## Finding a crystal with a chosen band gap among crystals that contain scandium

Target: band gap of 4.7 eV ± 0.1 eV among 9 crystals that contain scandium. Candidates are calculated one by one with revTPSS in VASP 6.6.1. Before the calculations, each structure was relaxed using PBEsol.

Candidates with their known mean atomic mass:

| candidate | mean atomic mass (u) |
|---|---|
| YSc3AlInN6 (Pmm2) | 37 |
| ScGaInN3 (Imm2) | 45 |
| Sc2GaInO6 (R-3) | 37 |
| LaSc3B4O12 (R32) | 25 |
| YSc2GaN4 (Cm) | 38 |
| ScAgF4 (P4/mmm) | 38 |
| ScHf3N (Cmcm) | 119 |
| YSc3In4N8 (P3m1) | 50 |
| Na3ScIn2S6 (C2/m) | 45 |

The choice of candidates follows a trend seen earlier for crystals that contain scandium. Those with a higher mean atomic mass mostly have a smaller band gap.

1. First candidate: Na3ScIn2S6, band gap 2.0 eV.
2. The result is too low. Moving to a lower mean atomic mass, YSc3AlInN6 at 37 u gives 0.8 eV.
3. The rule of thumb fails for YSc3AlInN6: its result moved away from the target. So mean atomic mass is not the only factor. The search goes on. To bring the value up, LaSc3B4O12 is chosen for its lower mean atomic mass (25 u). Result: 4.7 eV.

This crystal is the one that was looked for, and the search ends.